Target: a mean nearest-neighbour distance of 2.470 Å within 0.030 Å. Candidates: 10 crystals that contain arsenic. Calculations: PBE, Quantum ESPRESSO 7.5, one at a time. The mean atomic mass of each candidate is already known:

```
candidate          mean atomic mass (u)
GaIn4As2N3 (R3m)                     72
AuSn2AsO6 (Pmm2)                     61
AlBAs2 (P3m1)                        47
GaAs (P4/mmm)                        72
V6SiAs (Pm-3)                        51
Cd2AsBr (R-3m)                       95
GaIn2As2P (Imm2)                     80
TaPb2AsO6 (Fm-3m)                    77
Au2SbAsO8 (C2)                       60
RuAs2 (Pnnm)                         84
```

Trend for crystals that contain arsenic from earlier results: higher mean atomic mass, mostly larger mean nearest-neighbour distance. The candidates are chosen accordingly.

First candidate: Au2SbAsO8, with a mean nearest-neighbour distance of 1.868 Å. Too low. Next candidate, higher in mean atomic mass: RuAs2 (84 u), with 2.468 Å. This crystal is the one sought, and the search ends.